Locating a target density for WSi2 (I4/mmm) by scanning the biaxial strain in the (001) plane

Using GPAW 26.7.0 at the PBE level, we search for the biaxial strain in the (001) plane that brings the density of WSi2 (I4/mmm) to 10.284 g/cm³ within 0.030 g/cm³. Runs are available at -3.6, -2.4, -1.2 and 0 % and at no intermediate values.

At 0 %, the initial calculation yields 9.692 g/cm³. Because stretching a crystal usually lowers its density, a result that is too low points to -1.2 % as the next setting. This run gives 9.884 g/cm³.

Linear estimation from the last two points suggests about -3.7 %, so -3.6 % is run next, yielding 10.271 g/cm³. Since this matches the target of 10.284 g/cm³ within the tolerance, no further runs are needed.